Crystals that contain boron: crystal with a given band gap

Task: among 10 crystals that contain boron, find one with a band gap of 0.68 eV (tolerance 0.10 eV). Method: r2SCAN+rVV10, in VASP 6.6.1, one candidate per run. Earlier calculations give the following values of mean nearest-neighbour distance for the candidates.

| candidate | structure | mean nearest-neighbour distance (Å) |
|---|---|---|
| VB2 | P6/mmm | 1.9125 |
| BSb | P-6m2 | 2.1466 |
| Al3B5N8 | Amm2 | 1.5088 |
| HfRh3B | Pm-3m | 2.2144 |
| BAs | P-6m2 | 1.9440 |
| BSbN2 | R3m | 1.7273 |
| AlBBiAs | P3m1 | 2.2605 |
| InBSbAs | Pmm2 | 2.2800 |
| AlB2PN2 | I-4m2 | 1.7717 |
| GaBN2 | Pmma | 1.5429 |

Trend for crystals that contain boron from earlier results: larger mean nearest-neighbour distance, mostly smaller band gap. The candidates are chosen accordingly.

The first candidate is AlBBiAs. Its band gap: 0.19 eV. Too low. Next candidate, smaller in mean nearest-neighbour distance: BSb (2.1466 Å), with 0.23 eV. The result falls short of the target. Next: BAs, whose mean nearest-neighbour distance is smaller (1.9440 Å). Result: 0.74 eV. This crystal is the one sought, and the search ends.